To find the biaxial strain in the (11-20) plane giving NbVCN (P3m1) a volume per atom of 10.132 Å³ (tolerance 0.030 Å³), a series of PBE calculations was run in VASP 6.6.1. Only the settings -1.5, 0, +1.5 and +3 % can be run.

At −1.5 %, the calculated value is 9.723 Å³. So far the value is too low. It is known that stretching a crystal usually gives it more volume. The next setting is therefore +1.5 %, which gives 10.138 Å³. This meets the target of 10.132 Å³ within the tolerance, and the search stops here. For exactly 10.132 Å³, interpolation between the runs gives a setting of about +1.46 %.